This search concerns ZnCdTeSe (R3m) and its strain normal to the plane. The target is 1.19 %, with a tolerance of 0.10 %. The setting to vary is the biaxial strain in the (0001) plane, and the runs use PBE in VASP. The available settings are limited to -1.6, -0.8, +0.8 and +1.6 %.

The search starts at -0.8 %. The result is 0.56 %. The last value was too low. It is known that a crystal that is stretched in a plane usually gets thinner across it. We therefore try -1.6 %. With this setting the result is 1.12 %. This is within the tolerance of the target. The search stops here.